The aim is to identify which of 12 crystals of space group C2 has a band gap of 3.840 eV within 0.200 eV. Candidates are calculated one after another with PBEsol in Quantum ESPRESSO. For each candidate, the mean nearest-neighbour distance obtained in earlier calculations is shown below.

| candidate | mean nearest-neighbour distance (Å) |
|---|---|
| Al2GaIn5S8 | 2.4475 |
| Si6GeSnO16 | 1.6380 |
| Li2TaNbO6 | 1.9777 |
| Al2GaIn2P5 | 2.3968 |
| ZrTiO4 | 1.9292 |
| Hf3Si3N8 | 1.8001 |
| Al4N3F3 | 1.8750 |
| Al8Cu3Rh | 2.4907 |
| K2Hg3Si2S8 | 2.3260 |
| TiNbSi2Ge2 | 2.5751 |
| AlGa2As2P | 2.3959 |
| HfTi | 2.8608 |

Among crystals of space group C2, earlier results show that the band gap is mostly smaller where the mean nearest-neighbour distance is larger. The candidates are chosen with this in mind.

A first calculation is made for K2Hg3Si2S8, yielding 1.569 eV. This result is below the target, so a crystal with a smaller mean nearest-neighbour distance is taken next: Hf3Si3N8, whose mean nearest-neighbour distance is 1.8001 Å. It gives 1.757 eV. The last result falls short of the target. A candidate with a smaller mean nearest-neighbour distance is therefore calculated: Si6GeSnO16 (1.6380 Å), which yields 3.960 eV. The target is thereby met within the tolerance, and this crystal is taken as the one looked for.